**Selection among crystals of four elements by formation energy**

This section searches 12 crystals of four elements for a formation energy of -0.5632 eV/atom within 0.1000 eV/atom, calculating one candidate after another with PBE in GPAW 26.7.0. The table lists the volume per atom of each candidate as obtained in earlier calculations.

```
candidate,structure,volume per atom (Å³)
GaInGeS4,I-4m2,20.6
Zr5HfTi4Si6,Amm2,17.5
ScAl2InN4,Ama2,12.8
Ta4AlGeC2,P-6m2,14.4
BaSrTi2O6,P4mm,12.9
Sr2ZrTiO6,Pmm2,13.6
K4MnZnTe4,I222,36.6
Al2GaIn2As5,Cm,25.8
Sr2HfTiO6,P4/mmm,13.3
Zn6Hg2SeS7,P3m1,22.1
MgAl2GeC,P3m1,15.8
HfIn2GeO7,Cm,14.6
```

For crystals of four elements, earlier results indicate that the formation energy is mostly higher where the volume per atom is larger. The search uses this as a guide. HfIn2GeO7 is calculated first. Its formation energy is -2.0321 eV/atom. The value is below the target, which calls for a larger volume per atom. Zn6Hg2SeS7, at 22.1 Å³, gives -0.6207 eV/atom. This is the crystal sought. The search is complete after two runs.